Identifying, among crystals of space group Amm2 that contain sulfur, a crystal of given transverse speed of sound

The task is to find which of 13 crystals of space group Amm2 that contain sulfur has a transverse speed of sound of 1.70 km/s, within 0.03 km/s. The transverse speed of sound is calculated for one candidate at a time with PBEsol in VASP 6.6.1. The candidates and their mean nearest-neighbour distance, known from earlier calculations, are as follows.

```
candidate,mean nearest-neighbour distance (Å)
Zn4TeS3,2.3600
ZnCd2HgS4,2.4296
Y3BiSeSO4,2.4027
Zn4Te2SeS,2.4417
Mg2ZnCdSeS3,2.4282
ZnCdHg2S4,2.4303
Cd4TeSeS2,2.5818
ZnCd3Se3S,2.5122
Cd4SeS3,2.5386
ZnCd3Te3S,2.6253
ZnCd3TeSe2S,2.5541
Mg2Cd2SeS3,2.4849
Mg4GaInAg2S8,2.3993
```

Earlier results for crystals of space group Amm2 that contain sulfur show that those with a larger mean nearest-neighbour distance mostly have a lower transverse speed of sound. This guides the choice of candidates.

The first calculation, for Mg4GaInAg2S8, gives 2.27 km/s. The result is too high. The next candidate therefore has a larger mean nearest-neighbour distance: ZnCd3TeSe2S, at 2.5541 Å, which gives 1.72 km/s. The result agrees with the target of 1.70 km/s within the tolerance, and this crystal is therefore the one that was sought.